This entry searches 12 crystals of space group Cm for one with a minimum direct gap of 3.878 eV, allowing 0.100 eV. I calculate candidates in turn with r2SCAN, using GPAW. The formation energy of each candidate is known from earlier calculations and is listed below.

| candidate | formation energy (eV/atom) |
|---|---|
| ScAl2B5As8 | -0.05 |
| Al6SbAs3P2 | -0.58 |
| Al3B5N8 | -1.08 |
| Y2In3BN6 | -0.56 |
| ZrHfTi2O8 | -3.48 |
| Al2GaIn2Sb5 | -0.25 |
| Cd2TeSe | -0.64 |
| AlGaIn8As10 | -0.42 |
| Ga5InSb5As | -0.25 |
| CaMg2CdTe4 | -1.05 |
| Si2Sn3 | 0.11 |
| Al3InO6 | -2.76 |

For crystals of space group Cm, earlier results suggest that a higher formation energy mostly goes with a smaller minimum direct gap, and the choice of candidates follows this.

The first candidate is Ga5InSb5As, and its minimum direct gap comes out as 0.166 eV.

That is too low, so the next candidate should have a lower formation energy: Al3InO6, with -2.76 eV/atom. It gives 4.288 eV.

Since the value is too high, a higher formation energy is needed. Al3B5N8 has -1.08 eV/atom and gives 3.867 eV.

That matches the target of 3.878 eV, and the search stops after three runs.